**A search among films that contain tellurium for a chosen ionisation energy**

Among 13 films that contain tellurium, we look for an ionisation energy of 6.2 eV, within 0.1 eV. Calculations with PBEsol in VASP 6.6.1 test the candidates one after another.

The mean nearest-neighbour distance of every candidate is known from earlier calculations. Here they are.

```
candidate	crystal structure	film	mean nearest-neighbour distance (Å)
TeO2(001)	P4_12_12	7.4 Å	1.8993
SrZnTe2(110)	–	9 Å, Zn at the surface	2.8971
MgHgTeSe(11-20)	P3m1	8.9 Å	2.6139
CdSiTeC(11-20)	R3m	7.8 Å	2.0677
ZnCdTeSe(11-20)	R3m	6.5 Å	2.4990
SnTe(001)	rock salt	9.4 Å	3.0375
In2TeC(11-20)	R3m	5.9 Å	2.3281
TeSe(100)	C2	16.7 Å	2.5997
Cd5Te4S(11-20)	R3m	9.0 Å	2.6848
Zn2TeS(11-20)	P3m1	4.0 Å	2.3244
GaTlTe2(101)	I4/mcm	10.5 Å	2.7566
ZnCd4Te5(11-20)	R3m	9.1 Å	2.7188
Sn4PbTe4Se(100)	I4/mmm	8.8 Å	2.9396
```

Earlier results for films that contain tellurium show a trend. Those with a larger mean nearest-neighbour distance mostly have a lower ionisation energy. This guides the choice.

First up: SnTe(001), with an ionisation energy of 4.1 eV.

Below target, so the search turns to a smaller mean nearest-neighbour distance. CdSiTeC(11-20) has 2.0677 Å and gives 5.1 eV.

Too low. We move to a smaller mean nearest-neighbour distance and pick TeO2(001) (1.8993 Å). The result is 6.2 eV.

This is within the tolerance. It is the crystal we were looking for.